Calculations with LDA in VASP 6.6.1 determine which strain along [11-20] under uniaxial stress brings the mean nearest-neighbour distance of TaNbN2 (P-6m2) to 2.1997 Å, within 0.0007 Å. For this search, runs are limited to 0, +1.5, +3 and +4.5 %.

Starting point: +4.5 %, with a result of 2.1906 Å.

The first run used the outermost setting and gave a value that is too low. Only settings on one side remain, so the next run uses +3 %. It gives 2.1952 Å.

A straight line through the last two runs reaches the target at about +1.5 %. The nearest available setting is +1.5 %, which gives 2.1997 Å.

The value is within the tolerance. The search ends.

The table below lists all runs described above in the order in which they were carried out.

```
strain (%)  mean nearest-neighbour distance (Å)
4.5                                      2.1906
3                                        2.1952
1.5                                      2.1997
```